Using PBEsol in VASP 6.6.1, the refractive index is calculated for candidates from 9 crystals of space group Cmcm in turn until one lies within 0.020 of 1.811.

The minimum direct gap of each candidate is known from earlier calculations and is listed below.

```
candidate  minimum direct gap (eV)
LiH2ClO                        5.5
Na2SeO4                        3.5
Na2SO4                         5.3
CsNaCl2                        4.7
Na2SnO3                        2.1
Li2SeO4                        3.7
VInO4                          3.1
MgZnHF3                        5.2
CsAu2Br3                       1.4
```

The candidates are crystals of space group Cmcm. For such crystals of space group Cmcm, earlier results link a larger minimum direct gap with a lower refractive index in most cases. The choice relies on this link.

The first candidate is MgZnHF3, with a refractive index of 1.615. Below target. Next is Li2SeO4, chosen for its smaller minimum direct gap (3.7 eV), with the result 1.718. Joining the two most recent results by a straight line indicates a minimum direct gap of about 2.3 eV. Among those left, Na2SnO3 (2.1 eV) lies nearest and gives 1.804. With this result the target of 1.811 is met, and the search stops after three runs.